The task is to find the strain along [010] under uniaxial stress at which FeSbO4 (Cmmm) has a volume per atom of 11.69 Å³, to within 0.01 Å³, using calculations with MACE-MPA-0 in MACE. The set of possible settings is fixed: runs can be made at -1.2, 0, +1.2 and +2.4 %, but not at any other value.

The first calculation, at 0 %, yields 11.60 Å³.

Since the value is too low and stretching a crystal usually gives it more volume, there is no need to test settings on the other side. The next run, at +2.4 %, produces 11.79 Å³.

The linear estimate based on the last two runs is about +1.1 %. Since +1.2 % is the nearest setting we have, we run there and find 11.69 Å³.

This result is within the tolerance, which completes the search.

Here are all the runs from this section, listed in the order they were carried out.

```json
[
  {"strain (%)": 0, "volume per atom (Å³)": 11.60},
  {"strain (%)": 2.4, "volume per atom (Å³)": 11.79},
  {"strain (%)": 1.2, "volume per atom (Å³)": 11.69}
]
```